Aim: find the thickness of a film with (001) faces at which the band gap of LuN (rock salt) reaches 0.35 eV, within 0.01 eV. Calculations with PBE in Quantum ESPRESSO answer this. Runs are possible only at 7.1, 9.5, 11.9 and 14.3 Å.

Start at 11.9 Å. The run gives 0.28 eV. Too low. With one run, the way to go is unclear. The second run, at 7.1 Å, gives 0.45 eV. The target lies between the results at 7.1 Å and 11.9 Å. The next run is at 9.5 Å, between them. It gives 0.35 eV. This matches 0.35 eV within the tolerance. The search stops after three runs.